**Search over share of Ti replaced by Zr for a chosen Debye temperature of TiN (rock salt)**

I want to know at which share of Ti replaced by Zr the Debye temperature of TiN (rock salt) reaches 961.75 K, within 10.00 K. I answer this with PBEsol calculations in Quantum ESPRESSO 7.5. The available runs cover 0, 25, 50, 75 and 100 % and nothing in between.

The first run, at 75 %, gives 723.03 K. That is too low, and one run does not tell me which way to go, so I try 100 % next. It gives 679.74 K. The value moved the wrong way, so the next run is at 50 %, on the opposite side: 774.99 K. The value moved toward the target but not enough, so I try 25 %, further along. It gives 849.79 K. Right direction, but not far enough. At 0 % the result is 956.38 K. This result meets the target within the tolerance, and five runs were enough.